We search 11 crystals that contain mercury for a density of 9.0 g/cm³, within 0.1 g/cm³, and calculate the density for one candidate at a time with PBEsol in Quantum ESPRESSO 7.5.

The following table gives the mean atomic mass for each candidate, which is known before the search.

\begin{tabular}{lrr}
\hline
candidate & structure & mean atomic mass (u) \\
\hline
Hg4TeSeS2 & Cm & 134.13 \\
ZnHg3TeSe2S & Amm2 & 123.09 \\
MgZnCd2Hg2O6 & Cm & 67.64 \\
Ba2Ca2Cu3HgO8 & P4/mmm & 54.63 \\
BaHg2As2 & I4/mmm & 137.67 \\
Zn3CdHg4Te8 & Cm & 133.23 \\
HgZnTe2 & P6\_3mc & 130.29 \\
MgHg3 & Cu3Au type & 156.52 \\
Cu2HgSiSe4 & I-4 & 83.96 \\
CdHgW2O8 & P2 & 67.39 \\
Hg2IBr & I4mm & 152.00 \\
\hline
\end{tabular}

Earlier results show a trend for crystals that contain mercury. When their mean atomic mass is higher, their density is mostly higher as well, so I let this guide the choice.

We begin the search with Cu2HgSiSe4. Its density comes out as 6.3 g/cm³. This is below the target, so we pick a crystal with a higher mean atomic mass next: BaHg2As2, with a mean atomic mass of 137.67 u. It gives 9.0 g/cm³. The search stops here, after two runs, because this crystal meets the target closely enough.